This entry seeks the share of Ni replaced by Pt at which Ni4W (I4/m) has a density of 21.12 g/cm³. A deviation of 0.40 g/cm³ is accepted. The runs use r2SCAN in the unnamed plane-wave code. Only the settings 0, 25, 50, 75 and 100 % are available for runs.

Starting at 75 % gives a value of 19.14 g/cm³. The result is too low. A second point is needed to find the direction. At 50 % the value is 17.14 g/cm³. The last two runs define a straight line. It meets the target at about 100 %. At 100 %, the nearest setting, the value is 21.04 g/cm³. The tolerance is met. The search is complete after three runs.